### Finding the biaxial strain in the (001) plane that gives Ba2ZrSnO6 (P4/mmm) a target strain normal to the plane

We look for the biaxial strain in the (001) plane that brings the strain normal to the plane of Ba2ZrSnO6 (P4/mmm) to -1.367 %, with a tolerance of 0.100 %. Each run uses MACE-MPA-0 in MACE. You can run the calculation only at -2.4, -1.2, +1.2 and +2.4 %.

A first calculation at +1.2 % gives -0.696 %.

So far the result is too high. We know that a crystal that is stretched in a plane usually gets thinner across it. This tells us which side to search, and the next run uses +2.4 %, which gives -1.331 %.

The value is within the tolerance, and the search ends after two runs.